## Biaxial strain in the (001) plane as a handle on the strain normal to the plane of ZrHf3Ti2N6 (C2/m)

The goal is to find the biaxial strain in the (001) plane at which the strain normal to the plane for ZrHf3Ti2N6 (C2/m) comes to 1.397 %, within 0.100 %. I ran PET-OMat-S calculations in UPET at several settings. Keep in mind that runs are only possible at -1.6, -0.8, +0.8 and +1.6 %, so the answer has to be one of those settings.

First run: +1.6 %, giving −1.292 %. The current value is too low, and a crystal that is stretched in a plane usually gets thinner across it. That makes −0.8 % the sensible next step. It gave 0.686 %. A straight-line fit to the last two runs points to about −1.66 %. The nearest setting is −1.6 %, with a result of 1.378 %. That's within the tolerance, so the search is done.

For reference, this table lists every run from above in the order they were done.

\begin{tabular}{lr}
\hline
strain (\%) & normal strain (\%) \\
\hline
1.6 & -1.292 \\
-0.8 & 0.686 \\
-1.6 & 1.378 \\
\hline
\end{tabular}